## Locating the biaxial strain in the (100) plane that gives ZrPtS4 (C2/m) a chosen mean nearest-neighbour distance

Calculations with optB88-vdW, run in CP2K, are used to find the biaxial strain in the (100) plane at which ZrPtS4 (C2/m) has a mean nearest-neighbour distance of 2.478 Å to within 0.001 Å. Calculations are restricted to -1.5, -0.75, 0, +0.75 and +1.5 %, with no values in between.

The first run, at +0.75 %, gives 2.475 Å. Because stretching a crystal usually moves its atoms apart, a value that is too low points towards +1.5 %. That setting yields 2.478 Å. That is close enough to 2.478 Å, and the search finishes here.